This section determines, by PBEsol calculations in the unnamed plane-wave code, the biaxial strain in the plane normal to [001] for which the pressure of PbO (P4/nmm) is 1.0 GPa, within 0.1 GPa. The admissible settings for a run are limited to -3, -2.4, -1.8, -1.2 and -0.6 %.

The search begins at -1.8 %, where the result is 1.6 GPa. At this stage the result was too high. It is known that stretching a crystal lowers the pressure in it. Accordingly, the search moved to -0.6 %, where the calculated value was 0.5 GPa.

Drawing a straight line through the two latest results gives about -1.15 % for the target. The run is made at -1.2 %, the nearest available setting, and yields 1.0 GPa. With 1.0 GPa at -1.2 %, the target is met after three runs.